### Selection of crystals of space group R3m with a given elastic constant C12

Using PET-OMat-S in UPET, the elastic constant C12 of 10 crystals of space group R3m is calculated one candidate at a time until one lies within 4.0 GPa of 29.8 GPa.

Earlier calculations give the volume per atom for every candidate, as shown in the following table.

| candidate | volume per atom (Å³) |
|---|---|
| Ti2Mo2C3 | 11.429 |
| Sc2Ni2SnSe | 18.236 |
| Al2CuAg2 | 15.966 |
| Zn7Te5Se2 | 27.856 |
| Al2Ga2InSb5 | 31.371 |
| Ga5AsN4 | 13.648 |
| YAlAsP | 26.816 |
| Nb3V3Ru2 | 15.297 |
| HfTi4CN4 | 10.191 |
| TiMoSiC | 13.047 |

Earlier results for crystals of space group R3m show that those with a larger volume per atom mostly have a lower elastic constant C12. This trend guides the choice of candidates.

We start with Ti2Mo2C3, which gives 142.2 GPa.

This is too high, so a crystal with a larger volume per atom is next: Zn7Te5Se2, with a volume per atom of 27.856 Å³. It gives 30.7 GPa.

This result lies within the tolerance, so this crystal is the one looked for.